**Cd5Te2Se2S (R3m): strain along [0001] under uniaxial stress required for a given uniaxial stress**

For Cd5Te2Se2S (R3m), the uniaxial stress is to be brought to -0.506 GPa, within 0.050 GPa, by choice of strain along [0001] under uniaxial stress. Each run is a calculation with PBE in VASP 6.6.1. Runs can be carried out at -1, -0.5, +0.5 and +1 % and at no other setting.

At -0.5 %, the first run yields -0.266 GPa.

The current result is too high. It is known that more stretching needs more tensile stress. The search therefore moves to -1 %, which yields -0.530 GPa.

The deviation from the target -0.506 GPa is within the tolerance. The search ends here.